Searching crystals of four elements for a given formation energy

Target: a formation energy of -1.2180 eV/atom, with a tolerance of 0.0300 eV/atom, from a pool of 8 crystals of four elements. We calculate candidates one by one with PBEsol in VASP. Earlier calculations give the mean nearest-neighbour distance of each candidate. The table below lists them.

```
candidate           mean nearest-neighbour distance (Å)
LiAlPb2O6 (P-31m)                                2.0145
Zr2NiPtSn2 (R3m)                                 2.6477
Li4ZnRh2Pb (R3m)                                 2.5518
TiV2MoN4 (P3m1)                                  2.0758
MgBeCd2Se4 (Pmm2)                                2.4168
TiCrCO (Cm)                                      2.0022
Lu3PdPt2Bi3 (Imm2)                               2.8283
Hf2TiNbO8 (P2)                                   1.9929
```

In earlier results for crystals of four elements, the formation energy was mostly higher where the mean nearest-neighbour distance was larger. This tells us which candidate to try next.

The first candidate is Lu3PdPt2Bi3, and its formation energy comes out as -0.9886 eV/atom. Above the target, so a smaller mean nearest-neighbour distance is next: Zr2NiPtSn2 with 2.6477 Å. Result: -0.8961 eV/atom. That run for Zr2NiPtSn2 moved away from the target. Mean nearest-neighbour distance does not settle it by itself, and we carry on. Since that is too high, we choose Li4ZnRh2Pb, with a smaller mean nearest-neighbour distance of 2.5518 Å, and obtain -0.2660 eV/atom. Li4ZnRh2Pb broke the pattern and moved away from the target. Mean nearest-neighbour distance is only a guide, and we continue the search. Since that is too high, we choose TiV2MoN4, with a smaller mean nearest-neighbour distance of 2.0758 Å, and obtain -1.2307 eV/atom. The search stops with this crystal, since it is the one we were looking for.